Search for the biaxial strain in the (001) plane that brings the Fermi velocity of InCo2Ni (I4/mmm) to 2.24 ×10⁵ m/s, within 0.01 ×10⁵ m/s, using PBE calculations in GPAW 26.7.0. The available settings are -1.2, 0, +1.2 and +2.4 %. No runs are possible between or beyond them.

The first calculation, at +1.2 %, comes out at 2.21 ×10⁵ m/s. That is below the target. With only one point the direction is unclear, so a second run at +2.4 %, giving 2.19 ×10⁵ m/s. Since the last step went away from the target, the next run is at -1.2 %, on the other side. It gives 2.28 ×10⁵ m/s. The last two runs, joined by a straight line, meet the target at roughly +0.4 %. Using 0 %, the nearest available, gives 2.24 ×10⁵ m/s. This is close enough to 2.24 ×10⁵ m/s, so the search ends here, after four runs.